## Reaching a chosen energy above the bulk in PtSeS (P3m1) by adjusting number of layers

At which number of layers does the energy above the bulk of PtSeS (P3m1) reach 0.73 J/m², within 0.01 J/m²? To answer this, calculations with PBE+D3(BJ) in GPAW are run at several settings. The calculations, however, can only be carried out at 1, 2, 3 and 4 layers, and at no other settings.

Starting at 4 layers, we obtain 0.77 J/m².

An extreme setting was used for the first run, and the value it produced is too high. This leaves settings on one side only, and the natural next step is 3 layers. That run gives 0.76 J/m².

Since the value moved toward the target but fell short, we go on to 1 layer and obtain 0.65 J/m².

The results at 1 layer and 3 layers fall on either side of the target. A run at 2 layers, in between, yields 0.73 J/m².

The result is close enough to the target value of 0.73 J/m² to fall within the tolerance, and the search is complete after four runs.